Calculations with PBE in SIESTA 5.4.2 determine at which strain along [001] under uniaxial stress the transverse strain of ZnPd (P4/mmm) reaches 0.50 % within 0.07 %. Runs exist for -1.6, -0.8, +0.8 and +1.6 % and for no other setting.

At +0.8 %, the first run yields -0.26 %.
The result is too low. It is known that a crystal that is stretched in one direction usually shrinks across it, which points to -1.6 %. The run at -1.6 % gives 0.81 %.
A linear estimate from the last two runs puts the target at about -0.90 %. The nearest setting available is -0.8 %, which gives 0.48 %.
The target of 0.50 % is thus met within tolerance, after three runs.